The 8 candidates are crystals of space group P4/mmm, and the aim is a minimum direct gap of 3.02 eV within 0.07 eV. Calculations use BLYP in VASP, one candidate per run.

Earlier calculations give the following values of volume per atom for the candidates.

```
candidate  volume per atom (Å³)
TiSnPb2O6                  13.7
SrZr2PbO6                  15.0
Sr2TiSnO6                  13.5
TiGe2SnO6                  13.0
SrCaZr2O6                  14.7
BaSrZr2O6                  15.3
Sc3AlN4                    11.2
Ba2TiSnO6                  14.4
```

Previous results for crystals of space group P4/mmm indicate that a larger volume per atom mostly comes with a larger minimum direct gap. Candidates were chosen with this in mind.

1. A first calculation, for Ba2TiSnO6, gives 2.25 eV.
2. Too low. Next comes BaSrZr2O6, whose volume per atom is larger (15.3 Å³). Result: 3.54 eV.
3. A straight line through the last two results puts the target at a volume per atom of about 14.9 Å³. Of those left, SrZr2PbO6 comes nearest (15.0 Å³) and gives 3.04 eV.

This crystal matches the target, so the search is stopped. Total: three runs.